We now ask at which thickness of a film with (11-20) faces the density of states near the Fermi level of HfMoN2 (P-6m2) reaches 0.67 states/eV per atom, to within 0.01 states/eV per atom, and we answer this with calculations using revPBE in SIESTA. Before these calculations were made, the crystal structures had been relaxed with a different method, PBEsol. Here the choice is limited: a run can be performed at 4.4, 5.9, 7.3 and 8.8 Å, and at no other setting.

The search opens with a run at 7.3 Å, which gives 0.55 states/eV per atom. The value is below the target, but from one run alone we cannot tell in which direction to go. A second run at 4.4 Å gives 0.67 states/eV per atom. The result therefore lies close enough to the target of 0.67 states/eV per atom, and we stop after two runs.